Which crystal should we pick? The candidates are 9 films with (100) faces. The goal is an electron affinity of 2.21 eV, within 0.10 eV. We compute the electron affinity of each candidate separately, with r2SCAN in VASP. Before we start, here is the band gap of each candidate, taken from earlier calculations.

| candidate | crystal structure | film | band gap (eV) |
|---|---|---|---|
| KMgBi(100) | P4/nmm | 9.7 Å | 0.897 |
| Si3Ge(100) | Pmn2_1 | 5.9 Å, H-capped | 2.449 |
| LaLuO3(100) | P2_1/m | 11.9 Å | 3.744 |
| AlIn2Sb3(100) | I-4m2 | 4.5 Å | 1.341 |
| GaInAg2Se4(100) | I-4 | 15.0 Å | 0.656 |
| KAuS(100) | Cmcm | 6.3 Å | 2.491 |
| TiWO5(100) | Pmn2_1 | 9.4 Å | 1.494 |
| Cd5TeSe2S2(100) | I-4m2 | 4.3 Å | 1.885 |
| SnO2(100) | rutile | 4.8 Å | 2.321 |

We can use a trend seen in films with (100) faces. Those with a larger band gap mostly have a smaller electron affinity. We begin with LaLuO3(100). Its calculated electron affinity is 1.69 eV. To bring the value up, the next candidate has a smaller band gap: KAuS(100) (2.491 eV). The result is 2.23 eV. This crystal is the one we were looking for.